Which of these 8 films with (11-20) faces that contain iridium has a surface energy of 2.01 J/m², within 0.06 J/m²? We find out by calculating one candidate after another with PET-OMat-S in UPET.

The table lists the mean nearest-neighbour distance of every candidate, taken from earlier calculations.

| candidate | crystal structure | film | mean nearest-neighbour distance (Å) |
|---|---|---|---|
| Ni3Ir(11-20) | R-3m | 5.2 Å | 2.401 |
| IrRuSi4(11-20) | R-3m | 5.7 Å | 2.407 |
| PdIr(11-20) | R-3m | 5.4 Å | 2.568 |
| GaIr2Pb(11-20) | P-6m2 | 7.9 Å | 2.552 |
| IrRu(11-20) | WC type | 8.1 Å | 2.597 |
| CoNiIrSi6(11-20) | P3m1 | 7.7 Å | 2.321 |
| NiPd2IrSi2(11-20) | P3m1 | 5.9 Å | 2.350 |
| CsRb3CuIrC4(11-20) | P3m1 | 5.5 Å | 2.116 |

Earlier results on films with (11-20) faces that contain iridium link the two properties. Where the mean nearest-neighbour distance is larger, the surface energy is mostly higher as well, and this guides which candidate to try.

Starting with IrRuSi4(11-20), we get a surface energy of 1.26 J/m². Too low. So next a crystal with a larger mean nearest-neighbour distance: GaIr2Pb(11-20), whose mean nearest-neighbour distance is 2.552 Å. It gives 1.04 J/m². GaIr2Pb(11-20) moves us away from the target instead of toward it. The mean nearest-neighbour distance alone does not settle it. We go on searching. Since that is too low, we pick a crystal with a larger mean nearest-neighbour distance, namely IrRu(11-20) at 2.597 Å. It gives 3.10 J/m². Join the last two results with a straight line and the target falls at a mean nearest-neighbour distance near 2.573 Å. We take PdIr(11-20), with 2.568 Å, and get 2.04 J/m². This is the crystal that was sought, with a value matching 2.01 J/m².